Target: a mean nearest-neighbour distance of 3.075 Å ± 0.002 Å for SnSb2Te4 (single layer). Runs with r2SCAN in VASP vary the biaxial strain in its plane until the target is met. Runs are possible only at 0, +0.75, +1.5 and +3 %.

Starting at 0 %, the calculation returns 3.066 Å. The value so far is too low. Since stretching a crystal usually moves its atoms apart, the next run uses +1.5 %. It gives 3.082 Å.

The linear estimate from the last two runs is about +0.84 %. We run at +0.75 %, the closest available setting, and get 3.074 Å. That is within the tolerance. The search ends after three runs.